## Searching sheets that contain sulfur for a target electron affinity

We look for an electron affinity of 4.400 eV, within 0.060 eV, among 12 sheets that contain sulfur. One crystal is calculated at a time. The method is LDA, and the program is PySCF 2.15.1. The structures used here come from an earlier relaxation with PBE+D3(BJ).

The following values of the band gap were calculated earlier. There is one per candidate.

```
candidate,form,band gap (eV)
PdPtS4,2 layers,0.15
Bi4Te4SeS,single layer,0.90
As4Se3S3,single layer,0.78
HfS3,single layer,0.97
ZrS2,"turned 180°, S over S",0.81
Mo2TeS3,2 layers,0.99
PtS2,3 layers,0.50
HfS2,3 layers,0.96
GeS2,2 layers,1.07
WMoS4,3 layers,1.00
Bi4Te3S3,single layer,0.43
Mo2SeS3,single layer,1.73
```

For sheets that contain sulfur, earlier data link band gap and electron affinity in opposite directions. A larger band gap mostly comes with a smaller electron affinity. The search follows this link.

The search starts with Bi4Te3S3. The result is 5.321 eV. This lies above the target. Next is GeS2, whose band gap is larger, at 1.07 eV. Its result is 4.422 eV. This crystal is the one that was searched for.